We want to find the pressure at which InAlN2 (R3m) has a minimum direct gap of 0.91 eV, give or take 0.01 eV. To find it, we run WC calculations in SIESTA. The available settings are limited to 0, 1.5, 3 and 6 GPa.

Our first try is at 0 GPa, which gives 0.88 eV.

The first run already used a setting at one end of the range, and its result came out too low. That leaves only the settings on one side, so the next run uses 1.5 GPa, which gives 0.91 eV.

This is close enough to the target, and no further runs are needed.